**Finding the biaxial strain in the (001) plane that gives GaInSb2 (P-4m2) the wanted strain normal to the plane**

For GaInSb2 (P-4m2), I'm looking for the biaxial strain in the (001) plane that gives a strain normal to the plane of 0.512 % ± 0.100 %, using LDA in VASP. The settings we could run are -1, -0.5, +0.5 and +1 %. Nothing in between was computed.

First run at +0.5 %: -0.513 %. A crystal that is stretched in a plane usually gets thinner across it. Given that the value is too low, -1 % is the sensible next setting, and it gives 1.030 %.

A straight line through the last two runs reaches the target at about -0.50 %. The nearest available setting is -0.5 %, which gives 0.527 %. That meets the target of 0.512 % within the tolerance. The search is finished.